Which of 10 crystals of space group P2_1/c has a mean nearest-neighbour distance of 2.454 Å, within 0.020 Å? We calculate the mean nearest-neighbour distance with MACE-MPA-0 in MACE, one candidate at a time. The table lists the mean atomic mass of each candidate, which we already know.

<table>
<tr><th>candidate</th><th>mean atomic mass (u)</th></tr>
<tr><td>BaPSe3</td><td>81</td></tr>
<tr><td>YScTi2O6</td><td>33</td></tr>
<tr><td>CaMg2WO6</td><td>37</td></tr>
<tr><td>HfTaO4</td><td>71</td></tr>
<tr><td>CaSc2ZrO6</td><td>32</td></tr>
<tr><td>CoSb2</td><td>101</td></tr>
<tr><td>SnPS3</td><td>49</td></tr>
<tr><td>SnPSe3</td><td>77</td></tr>
<tr><td>SnPTe3</td><td>106</td></tr>
<tr><td>NbSbO4</td><td>46</td></tr>
</table>

Among crystals of space group P2_1/c, a higher mean atomic mass mostly goes with a larger mean nearest-neighbour distance, according to earlier results. This guides our next pick.

For CaMg2WO6, our first candidate, the mean nearest-neighbour distance is 2.000 Å. That is too low, so we turn to a crystal with a higher mean atomic mass: BaPSe3, with 81 u. It gives 2.444 Å. BaPSe3 meets the target with 2.444 Å, after two runs.